Tuning the density of Sr2PdO3 (Immm) by strain along [001] under uniaxial stress

The target is a density of 5.992 g/cm³ for Sr2PdO3 (Immm), to within 0.005 g/cm³. The setting varied is strain along [001] under uniaxial stress, and each run uses r2SCAN in VASP. Of all possible settings, only -1, 0, +1 and +2 % are covered by calculations.

At 0 %, the starting point, the result is 6.022 g/cm³.

So far the result is too high, and stretching a crystal usually lowers its density. The search therefore moves to +2 %, which gives 5.957 g/cm³.

A straight line through the last two runs reaches the target at about +0.9 %. The nearest available setting is +1 %, which gives 5.990 g/cm³.

The search is complete after three runs, since the result lies within the tolerance.